Calculations with rev-vdW-DF2, run in VASP 6.6.1, are used to locate the pressure at which the density of Al2CuSnS5 (P3m1) comes to 4.12 g/cm³, with a tolerance of 0.02 g/cm³. Calculations are available at 0, 2, 4 and 8 GPa and at no other settings.

The search opens with a run at 0 GPa, which gives 3.97 g/cm³. So far the result is too low. It is known that pressure raises the density, and this points the search toward 4 GPa. The value there is 4.23 g/cm³.

The linear estimate from the last two runs is about 2.3 GPa, and the nearest available setting, 2 GPa, yields 4.12 g/cm³. This lies within the tolerance of the target, and the search ends after three runs.